We seek, among 11 films that contain sodium, a crystal whose ionisation energy equals 5.2 eV to within 0.2 eV. Each candidate is computed in turn with LDA in VASP.

As a starting point, the table below gives the band gap of each candidate from earlier calculations.

```
candidate        crystal structure                     film  band gap (eV)
KNaH2(110)                  P4/mmm                   15.4 Å          2.358
Na2S(110)             antifluorite                   20.3 Å          2.251
NaAlSi(100)                 P4/nmm                    4.1 Å          0.290
Na2YScF8(11-20)                  –   8 Å, Sc at the surface          6.424
Na2Te(111)            antifluorite                    4.1 Å          2.218
NaLiNb2O6(0001)                  –   9 Å, Na at the surface          4.010
Na2YTlF8(11-20)                  –   8 Å, Tl at the surface          3.493
NaLuS2(11-20)                 R-3m                    7.6 Å          2.432
NaSnP(11-20)                P6_3mc                    5.8 Å          0.931
NaYF4(11-20)                     –    8 Å, Y at the surface          6.121
Na2O(111)                        –  13 Å, Na at the surface          1.823
```

Among films that contain sodium, a larger band gap has mostly gone with a higher ionisation energy in earlier results. The choice of candidates follows this trend.

The calculation for KNaH2(110) comes first and returns 3.8 eV.

Next is NaLiNb2O6(0001), whose band gap of 4.010 eV is larger. Its result is 5.2 eV.

The result matches the target of 5.2 eV, so this crystal is the one sought.